The question is which thickness of a film with (10-10) faces gives WC (NiAs type) a surface energy of 2.520 J/m², to within 0.005 J/m², and it is answered by PBE calculations in GPAW. Here the available settings are 5.1, 7.6, 10.1 and 12.6 Å, and results exist for no others.

The first run, at 5.1 Å, gives 2.616 J/m².

We started at one end of the available settings, and the value there is too high. Only the settings on the opposite side can help, so the next run uses 10.1 Å and yields 2.505 J/m².

The target now lies between the results at 5.1 Å and 10.1 Å, so the next run is at 7.6 Å, between the two. It gives 2.517 J/m².

This is within the tolerance, so the search ends here after three runs.